The task is to set the biaxial strain in its plane so that the ionisation energy of MoTe2 (single layer) is 4.865 eV, give or take 0.005 eV. We use PBE calculations in Quantum ESPRESSO 7.5. Only the following settings are possible for the runs: -1, -0.5, 0, +0.5 and +1 %.

The first run is at 0 %. It gives 4.839 eV. This is too low. One run does not show which way to go. So we make a second run at −0.5 %. It gives 4.816 eV. A linear estimate from the last two runs gives about +0.57 %. The closest setting we have is +0.5 %. The run there gives 4.863 eV. That is close enough to the target of 4.865 eV. The search stops here.